# Finding the pressure that gives Sc2AlInN4 (Cm) a chosen mean nearest-neighbour distance

The task is to find the pressure at which Sc2AlInN4 (Cm) has a mean nearest-neighbour distance of 2.1534 Å, give or take 0.0020 Å. We use PET-OMat-S in UPET 0.3.1 and try one setting after another. Only 0, 2.5, 5 and 10 GPa are available as settings for the runs, and any answer must be chosen from among them.

At 10 GPa, the starting point of the search, the result is 2.1384 Å.
With a value that is too low, we can use what physics tells us to pick the next setting. In this case pressure usually brings the atoms closer together, which points toward 5 GPa, and that setting gives 2.1539 Å.
The result lies within the tolerance, which means the search is finished. Reaching 2.1534 Å took two runs.